## Finding the strain along [1-100] under uniaxial stress that gives MnCd3As2I2 (P3m1) a target volume per atom

The question is at which strain along [1-100] under uniaxial stress the volume per atom of MnCd3As2I2 (P3m1) reaches 32.01 Å³, within 0.01 Å³. I approached it with PBEsol calculations in VASP 6.6.1. Please keep in mind that only -1, 0, +1 and +2 % can be computed. Intermediate settings are not accessible.

At +2 %, the calculation gives 32.09 Å³.

At this point the result is too high. It is known that stretching a crystal usually gives it more volume, so the search moves to 0 %. This gives 31.92 Å³.

A straight line through the last two runs reaches the target at about +1.1 %. The nearest available setting is +1 %, which gave 32.01 Å³.

This agrees with 32.01 Å³ within the tolerance, so no further runs are needed.